### Films that contain selenium with a desired ionisation energy

This search identifies, among 13 films that contain selenium, a crystal whose ionisation energy equals 4.92 eV within 0.06 eV, calculating one candidate at a time (HSE06, VASP). Geometries come from an earlier relaxation with r2SCAN. The band gap of each candidate is known from earlier calculations, as listed below.

| candidate | crystal structure | film | band gap (eV) |
|---|---|---|---|
| ZnHgSeS(11-20) | R3m | 6.0 Å | 2.302 |
| ZnHgSe2(11-20) | P3m1 | 6.2 Å | 2.356 |
| BeCdHgSe3(11-20) | P3m1 | 4.1 Å | 2.908 |
| Zn2BeSe2S(11-20) | P3m1 | 3.8 Å | 4.181 |
| GaTlSe2(100) | I4/mcm | 8.0 Å | 1.518 |
| Cu2SiSe3(010) | Cc | 17.4 Å | 1.178 |
| PbSe2(100) | I4/mcm | 9.6 Å | 0.301 |
| Sc2Ge2Te4Se(010) | Cm | 11.5 Å | 1.781 |
| In2AgAsSe2(100) | I-4m2 | 4.3 Å | 1.130 |
| Cd3Se2S(001) | Immm | 11.8 Å | 0.549 |
| GeSn4Te4Se(11-20) | R3m | 8.7 Å | 1.061 |
| LaSeF(11-20) | P6_3/mmc | 8.4 Å | 3.007 |
| HfTiSe4(010) | P2_1/m | 7.7 Å | 1.582 |

Among films that contain selenium, a larger band gap has mostly gone with a higher ionisation energy in earlier results, and this guides the search.

For ZnHgSeS(11-20), the first candidate, the ionisation energy is 6.26 eV. The value is too high. PbSe2(100), with a smaller band gap (0.301 eV), gives 4.93 eV. PbSe2(100) meets the target with 4.93 eV, after two runs.